Target: a minimum direct gap of 1.242 eV, within 0.040 eV. Candidates: 9 crystals that contain selenium. Method: PBE+D2 in ABINIT, one calculation per candidate. The structures used here had been relaxed beforehand with a different method, PBE+D3(BJ). The table below gives the known mean atomic mass of each candidate.

```
candidate	structure	mean atomic mass (u)
Mo2TeSe3	P3m1	92.7
AsPTe2Se	R3m	88.0
Mo3Se2S4	P1	63.8
Na4SrSe2F2	P4/mmm	41.7
Mo2SeS3	P3m1	61.2
Mo2Te3Se	P3m1	108.9
Ga2TeSe	R3m	86.5
In3Se2S	Cm	89.1
Ga4TeSe2S	P3m1	74.6
```

Previous results for crystals that contain selenium point to a simple pattern. Where the mean atomic mass is higher, the minimum direct gap is mostly smaller, and the search follows that.

First up is Na4SrSe2F2, which gives 1.547 eV. That is too high, so a crystal with a higher mean atomic mass is next: Mo2SeS3, whose mean atomic mass is 61.2 u. It gives 1.312 eV. The last two results, taken on a straight line, suggest a mean atomic mass of roughly 67.0 u. Nearest to that among the rest is Mo3Se2S4 (63.8 u), giving 1.016 eV. The search ends without a match. Based on the results so far and the rule guiding the search, the wanted crystal should have a mean atomic mass between 61.2 u and 63.8 u, but none of the untried candidates falls in that range. The closest result was Mo2SeS3's, at 1.312 eV. This took three runs in total.